To find the biaxial strain in the (100) plane at which Y2GeO5 (C2/c) had a volume per atom of 15.033 Å³, within 0.050 Å³, a series of PET-OMat-S calculations was run in UPET. Runs could be performed only at -2.4, -1.2, 0, +1.2 and +2.4 %.

The first value obtained, at -2.4 %, was 14.074 Å³. The result up to this point had been too low. As stretching a crystal usually gives it more volume, 0 % lay on the side that should correct this, and it gave 14.551 Å³. A linear estimate from the last two runs put the target at about +2.4 %, so the next run was made at the nearest available setting, +2.4 %. It gave 14.999 Å³. Since this fell within the tolerance, the search stopped after three runs.